The task is to find, among 11 crystals that contain tellurium, one whose band gap is 1.77 eV, within 0.09 eV. I calculate candidates one by one with HSE06 in VASP 6.6.1. Before these calculations, PBEsol serves to relax the crystal structures.

For each candidate, the mean atomic mass is already known. The table gives it.

```
candidate	structure	mean atomic mass (u)
In3AgSb2Te2	P-4m2	119
Zn2Cd3TeS4	I-4m2	72
Cd3HgTeSe3	P3m1	113
Li3NbTe3S	R3m	66
Cd3HgTe3S	Cm	119
Cu2TeS	Cm	72
LiGa2CuTe4	I-4	90
GeSb2Te4	I-4m2	118
LiY3TeSeS3	P-6	64
GaCuTe2	I-42d	97
Li3VTe3S	R3m	61
```

For crystals that contain tellurium, earlier results show the band gap mostly falling as the mean atomic mass rises. I use this to pick the next candidate.

I start with LiY3TeSeS3, which gives 2.43 eV. Since the result lies above the target, I pick LiGa2CuTe4, whose mean atomic mass is higher at 90 u. It gives 1.76 eV. That is within the tolerance, so this is the crystal the search was for.